Among 11 crystals that contain aluminium, I searched for one with a bulk modulus within 6 GPa of 46 GPa, calculating the candidates one at a time with PBE in the unnamed plane-wave code.

Earlier calculations give the mean nearest-neighbour distance of all candidates, as listed below.

```
candidate           structure  mean nearest-neighbour distance (Å)
AlGaIn2O6                  Pm                                 1.97
YScAl2O6                P-3m1                                 1.94
AlCuSeS                   R3m                                 2.29
Al2Ga2Sb3As                Pm                                 2.59
YAlO3        cubic perovskite                                 2.01
Al2Co                  I4/mmm                                 2.51
Al2TeC                    R3m                                 2.16
AlIn                     R-3m                                 3.11
Al3BAs4                 P-43m                                 2.28
YSc4AlN6                 C2/m                                 2.22
Sc4AlGaN6                C2/m                                 2.18
```

For crystals that contain aluminium, earlier results indicate that a larger mean nearest-neighbour distance mostly goes with a smaller value of bulk modulus, and I chose the candidates with this in mind. A first run for YSc4AlN6 gives 189 GPa. Too high, so I looked for a larger mean nearest-neighbour distance and took AlIn (3.11 Å). The result is 47 GPa. I therefore take this crystal as the answer to the search, after two runs in total.